Using PBEsol in CP2K 2026.2, we searched for the biaxial strain in the (001) plane at which the volume per atom of ZnSnSb2 (I-42d) equalled 31.9 Å³ within 0.1 Å³. Calculations were limited to the settings -1.2, 0, +1.2 and +2.4 %.

We began at 0 % and obtained 32.3 Å³. The result so far was too high. Since stretching a crystal usually gives it more volume, the next run used -1.2 %, which gave 31.9 Å³. The value was within the tolerance of the target, which ended the search.